Search over biaxial strain in the (001) plane for a wanted mean nearest-neighbour distance of IrO2 (rutile)

The mean nearest-neighbour distance of IrO2 (rutile) is to reach 1.962 Å within 0.001 Å. The biaxial strain in the (001) plane needed is found by calculations with PBEsol in the unnamed code. Of all settings, only 0, +0.8, +1.6 and +2.4 % can be used for runs.

First run at +2.4 % gives 1.982 Å. Current value: too high. Because stretching a crystal usually moves its atoms apart, the search moves to +0.8 % and obtains 1.962 Å. The search is complete after two runs, as this result lies within tolerance.